Target: a minimum direct gap of 1.32 eV, within 0.10 eV, among 12 crystals of space group R3. Method: RPBE in SIESTA, one candidate per run. All calculations start from structures that were relaxed earlier with PBE.

For every candidate, the mean atomic mass is known in advance:

| candidate | mean atomic mass (u) |
|---|---|
| ScIn3O6 | 48.5 |
| Li7NbO6 | 17.0 |
| Al3GaO6 | 24.7 |
| Li7BiO6 | 25.3 |
| Al2GaInO6 | 33.5 |
| Li2TiWO6 | 34.2 |
| Sc3GaO6 | 30.1 |
| Li7SbO6 | 19.0 |
| ScAl2GaO6 | 26.5 |
| LuAl2GaO6 | 39.5 |
| GaIn3O6 | 51.0 |
| LaYCr2O6 | 42.8 |

For crystals of space group R3, earlier results suggest that the mean atomic mass and the minimum direct gap mostly move in opposite directions. Candidates with a higher mean atomic mass are therefore expected to have a smaller minimum direct gap.

The first candidate is ScAl2GaO6, with a minimum direct gap of 4.27 eV. The value is too high. We move to a higher mean atomic mass and take GaIn3O6 (51.0 u), which gives 1.33 eV. The deviation is within the tolerance. The crystal sought has therefore been found after two runs.